Selection among crystals of two elements by longitudinal speed of sound

The search covers 12 crystals of two elements. Target: a longitudinal speed of sound of 7.17 km/s, tolerance 0.10 km/s. Each candidate is calculated separately with PBEsol in VASP. Candidate mean nearest-neighbour distances from earlier calculations are tabulated below.

| candidate | mean nearest-neighbour distance (Å) |
|---|---|
| ScIr3 (Cu3Au type) | 2.76 |
| TiMo3 (Cmmm) | 2.69 |
| In2Ir (I4/mcm) | 2.78 |
| GdP (rock salt) | 2.83 |
| AuRh3 (Cu3Au type) | 2.73 |
| AlAg (P-3m1) | 2.74 |
| NbW4 (I4/mmm) | 2.74 |
| Hf2Ge (I4/mcm) | 2.74 |
| FeB2 (P6/mmm) | 1.90 |
| SrSi (Cmcm) | 2.85 |
| K2Te (antifluorite) | 3.51 |
| Si7Sn (P-4m2) | 2.39 |

Earlier results for crystals of two elements show that a larger mean nearest-neighbour distance mostly goes with a lower longitudinal speed of sound. This guides the choice among crystals of two elements. SrSi is calculated first. Its longitudinal speed of sound is 5.05 km/s. Since the value falls short of the target, Si7Sn is chosen next for its smaller mean nearest-neighbour distance of 2.39 Å. Result: 7.17 km/s. This crystal meets the target of 7.17 km/s within tolerance. The search ends after two runs.